To establish the pressure that gives In3Ni2Cu3Pd4 (P3m1) a lattice parameter a of 4.3130 Å, within 0.0040 Å, a series of r2SCAN calculations is run in VASP. Calculations are available only at 0, 3, 6 and 9 GPa.

The search begins at 0 GPa, where the result is 4.3645 Å. Because pressure usually shortens the lattice parameters, a value that is too high points to 3 GPa as the next setting. This run gives 4.3376 Å.

The last two results, joined by a straight line, point to about 5.7 GPa. The nearest available setting is used, at 6 GPa, and gives 4.3132 Å. The value is thus close enough to the target of 4.3130 Å, and the search concludes.